Using the unnamed code with r2SCAN, candidates from 9 crystals of space group P31m are calculated one by one until one has a band gap of 1.81 eV within 0.08 eV. Prior to these calculations, PBEsol was used to relax the structures.

The table below lists the mean atomic mass of each candidate, which is already known.

```
candidate,mean atomic mass (u)
Y3Ti5CdSi6,52.5
Ga6PN5,43.3
Al3Ga5InSb3As6,75.5
B6P5N,19.5
Y3TiCd5Si6,69.7
AlGa3In2N6,45.8
B6PN5,13.8
Mg3SiGe2P3N3,31.8
Mg3Si2GeP3N3,28.1
```

The choice is guided by earlier results for crystals of space group P31m: where the mean atomic mass is higher, the band gap is mostly smaller.

For AlGa3In2N6, the first candidate, the band gap is 1.65 eV. Below target, so the search moves to a lower mean atomic mass: Ga6PN5 at 43.3 u gives 1.77 eV. With a result matching 1.81 eV, this crystal is the one looked for. It took two runs.